The question now is which of 8 crystals of three elements has a mean nearest-neighbour distance of 3.014 Å, to within 0.040 Å. I calculate the mean nearest-neighbour distance with PBE in VASP 6.6.1, one candidate at a time. Each candidate comes with a known mean atomic mass, given in this table.

| candidate | mean atomic mass (u) |
|---|---|
| KNbF6 (P4_2/mcm) | 31 |
| GeSnSe2 (R3m) | 87 |
| MnFeCo2 (P2/m) | 57 |
| Mn2ZnNi (P4/mmm) | 58 |
| AlPO4 (I-4) | 20 |
| GaAuTe2 (P4/mmm) | 130 |
| Li3PSe4 (I-42m) | 46 |
| Ba2ZrTe4 (I4/mmm) | 125 |

For crystals of three elements, I know from earlier results that the mean nearest-neighbour distance mostly rises with the mean atomic mass. Where I need a larger mean nearest-neighbour distance, I pick a candidate whose mean atomic mass is higher. For AlPO4, the first candidate, I find 1.573 Å. The value falls short, so I look for a higher mean atomic mass and pick Ba2ZrTe4, at 125 u. Its result is 3.017 Å. That meets the target 3.014 Å within the tolerance, so the search ends with this crystal.